### Na5LiS6 (Amm2): adjusting biaxial strain in the (010) plane to reach a given volume per atom

At what biaxial strain in the (010) plane does Na5LiS6 (Amm2) have a volume per atom of 22.193 Å³, to within 0.040 Å³? I find out with calculations in SIESTA, using WC. I can only run calculations at the following settings: 0, +0.8, +1.6 and +2.4 %.

At 0 % the result is 21.493 Å³.
The value so far is too low. Since stretching a crystal usually gives it more volume, I move to +1.6 %, which gives 21.960 Å³.
On a straight line through the last two runs the target lies at about +2.40 %, so I go to +2.4 %, the nearest setting on offer. It gives 22.200 Å³.
This result lies close enough to 22.193 Å³, and the search ends after three runs.

The following table collects the runs I have described, kept in the order I ran them.

```
strain (%),volume per atom (Å³)
0,21.493
1.6,21.960
2.4,22.200
```